# Search among point defects in crystals that contain aluminium for a target substitution energy

This section searches 12 point defects in crystals that contain aluminium for a substitution energy of 0.5 eV, within 0.1 eV. Calculations are done individually with VASP, using PBE. Values of change in volume per atom for each candidate, from earlier calculations, are listed below.

| candidate | crystal structure | defect | change in volume (%) |
|---|---|---|---|
| BaAl9Fe2 | P6/mmm | Co-doped, cell of 24 atoms | −0.3 |
| AlNi | CsCl type | Si-doped, cell of 32 atoms | −0.6 |
| Al2Ga3InN6 | Cm | P-doped, cell of 24 atoms | 5.3 |
| AlInSbP | R3m | Se-doped, cell of 28 atoms | −1.0 |
| Ga3AlAs4 | Amm2 | P-doped, cell of 32 atoms | −0.8 |
| Al2PN | P3m1 | Pb-doped, cell of 36 atoms | 3.4 |
| MgAlGaO4 | Imma | Na-doped, cell of 28 atoms | 2.4 |
| Al2O3 | R-3c | Ti-doped, cell of 40 atoms | 1.7 |
| AlGa2InO6 | R3 | Pb-doped, cell of 40 atoms | 1.4 |
| Al3Ni2 | P-3m1 | Zn-doped, cell of 30 atoms | 0.0 |
| ScAlInN3 | P-3m1 | C-doped, cell of 48 atoms | 0.4 |
| Al3Pd2 | P-3m1 | Ni-doped, cell of 30 atoms | −1.1 |

Earlier results show that substitution energies of point defects in crystals that contain aluminium mostly rise with their changes in volume per atom. The choice of candidates follows this.

1. Starting with C-doped ScAlInN3, the result is 2.7 eV.
2. The result exceeds the target. The next candidate has a smaller change in volume per atom: Ni-doped Al3Pd2 (−1.1 %), which gives 0.5 eV.

With this result the target of 0.5 eV is met. This is the crystal sought.